The aim is the biaxial strain in the (0001) plane at which RuMo (WC type) has a Fermi velocity of 5.4 ×10⁵ m/s, to within 0.1 ×10⁵ m/s. Calculations use PBEsol in VASP. Runs are restricted to -3.6, -2.4, -1.2 and 0 %, and the search is confined to these settings.

A first run at -3.6 % yields 6.1 ×10⁵ m/s. The first run used the setting at one end of the range, and its result was too high. Only settings on one side remain, so the next run used -2.4 %, which gave 5.8 ×10⁵ m/s. By a straight line through the last two runs, the target lies at about -0.8 %. Taking the nearest setting, -1.2 %, the result is 5.4 ×10⁵ m/s. Since the result is within the tolerance, the search ends.